The target is a band gap of 0.33 eV (within 0.02 eV) for Sc2Ge2Te3S2 (Cm). Calculations with WC in SIESTA locate the required pressure. The accessible settings are limited to 0, 1.5, 3 and 6 GPa.

At 0 GPa, the initial calculation yields 0.52 eV. Starting from the outermost setting produced a result that was too high. This leaves one side of the range, and 1.5 GPa is tried next, giving 0.42 eV. A straight line through the last two runs reaches the target near 2.8 GPa. The nearest available setting, 3 GPa, gives 0.34 eV. Agreement with the target of 0.33 eV is within the tolerance, which concludes the search after three runs.